Goal: find, among 14 crystals of three elements, one with a longitudinal speed of sound of 6.8 km/s (±0.2 km/s). Each candidate is calculated in turn with PET-OMat-S in UPET 0.3.1.

Each candidate's mean atomic mass is known in advance:

```
candidate         mean atomic mass (u)
Ta2AlIr (Pmmm)                  145.28
V2ReW (Heusler)                 117.98
Si4GeSn (Imm2)                   50.61
ZrTi5N6 (P-3m1)                  34.55
Sc3TlC (Pm-3m)                   70.25
Al3AsP2 (P3m1)                   36.30
Ti2Mo2C3 (R3m)                   46.24
Zr4CN3 (I4/mmm)                  52.37
CoAuTe4 (P2_1/c)                127.72
Sc5VN6 (P-3m1)                   29.98
Zr3W2N5 (P-6m2)                  71.14
NbCo2Rh (P4/mmm)                 78.42
CdSnAs2 (R-3m)                   95.24
Sn4TeS3 (Pm-3m)                  87.33
```

The choice uses a trend from earlier results for crystals of three elements: where the mean atomic mass is higher, the longitudinal speed of sound is mostly lower. Starting with CdSnAs2: 3.6 km/s. As the value fell short of the target, Al3AsP2, whose mean atomic mass is lower at 36.30 u, was calculated next and gave 7.0 km/s. This crystal fits, so the search stops.